The search covers 14 crystals of space group I4/mmm. Target: a mean nearest-neighbour distance of 2.110 Å, within 0.030 Å. Each candidate is calculated in turn, with PET-OMat-S in UPET 0.3.1.

The mean atomic mass of all candidates is already at hand:

| candidate | mean atomic mass (u) |
|---|---|
| AlAu2 | 140.3 |
| Sn4PbS5 | 84.2 |
| Hf2VC3 | 74.0 |
| Sr2MoO4 | 47.9 |
| Sr3Fe2O6 | 42.8 |
| YPt2Sb2 | 144.5 |
| Gd2TeO2 | 94.8 |
| NiPd2Si6 | 48.9 |
| V3Ni2 | 54.0 |
| ZrHf2Si2N5 | 57.4 |
| Cs2InCuBr6 | 92.4 |
| ZrHf2Cr2N5 | 62.2 |
| HfCo2Pt2 | 137.3 |
| YBiSbBrO4 | 70.4 |

For crystals of space group I4/mmm, mean atomic mass and mean nearest-neighbour distance tend to rise together. Earlier results show a higher mean atomic mass mostly paired with a larger mean nearest-neighbour distance. This steers the choice.

The search starts with Gd2TeO2. The result is 2.522 Å. The result is too high. Next is Sr2MoO4, with a lower mean atomic mass (47.9 u). It gives 2.153 Å. The value lies above the target. A candidate with a lower mean atomic mass is needed. Sr3Fe2O6, at 42.8 u, gives 2.111 Å. This crystal fits the requirement. No further candidates are needed.